For Ti3VC2N2 (R-3m), we look for the share of Ti replaced by Zr that brings the lattice parameter c to 9.97 Å, allowing a tolerance of 0.03 Å. Each run is a PBE calculation in VASP. For this question, results are available only for 0, 33.3, 50, 83.3 and 100 %.

A first run at 33.3 % gives a value of 10.19 Å. The result exceeds the target, and we do not yet know which way to go. So we try 83.3 %, where the value is 10.46 Å.

The last step went the wrong way, so we try 0 %, on the other side. This gives 9.96 Å. With this, the target of 9.97 Å is met within the tolerance, and we stop.